# Dependence of the basal-plane lattice thermal conductivity at 300 K of Li2Se (antifluorite) on strain along [111] under uniaxial stress

This section determines the strain along [111] under uniaxial stress at which the basal-plane lattice thermal conductivity at 300 K of Li2Se (antifluorite) reaches 10.99 W/(m K), within 0.10 W/(m K), using PET-MAD-S 1.6 calculations in UPET. Calculations are available only at the settings -2, -1, +1 and +2 %.

The opening run is made at +2 % and gives 10.11 W/(m K). The value from the first run, made at the end of the available range, is too low. The search accordingly moves to the settings that remain on one side, beginning with -1 %, which gives 11.93 W/(m K). A linear estimate from the last two results places the target near +0.5 %. The closest setting available, +1 %, yields 10.95 W/(m K). This value lies within the tolerance of the target, so the search stops here.